Matching a required density within a set of crystals that contain sulfur

We are looking for a density of 6.928 g/cm³, within 0.200 g/cm³, among 11 crystals that contain sulfur. The density is calculated for one crystal at a time, with LDA in SIESTA. To guide the choice, we use the mean atomic mass, which is known for all candidates:

```
candidate,structure,mean atomic mass (u)
MgPbS2,P4/mmm,74
WMoSeS3,P3m1,76
Sr4S3O,Pm-3m,58
Mg4CdSe2S3,R3m,46
MgCd4Te2S3,I4mm,83
Mg4As2S,P3m1,40
ZrS2,I4_1/amd,52
InTlS2,P6_3/mmc,96
Zr3S,P6_322,76
HfSeS,P3m1,97
ZnAlPS,R3m,39
```

This trend holds for crystals that contain sulfur in earlier results: a higher mean atomic mass mostly comes with a higher density. It helps us decide which candidate to try. Our first calculation is for Mg4CdSe2S3, and it gives a density of 3.202 g/cm³. Since the result is too low, InTlS2 comes next. Its mean atomic mass of 96 u is higher. The calculation gives 6.937 g/cm³. The result is close enough, so the search can stop here with this crystal.